For Ta3Nb4VN8 (Cm), the question was at which share of N replaced by C its formation energy would equal -0.50 eV/atom, to within 0.04 eV/atom. Runs with MACE-MPA-0 in MACE were made to answer it. The calculations were restricted to the settings 0, 25, 62.5, 75 and 100 %, and no other values were accessible.

The first value obtained, at 25 %, was -0.81 eV/atom. Too low a value had been obtained, and with only one run the direction was unclear. At 0 %, the second run gave -1.04 eV/atom. A straight line through the last two runs reached the target at about 59 %. The nearest available setting was 62.5 %, which gave -0.48 eV/atom. The search was therefore finished, having reached -0.50 eV/atom within the tolerance.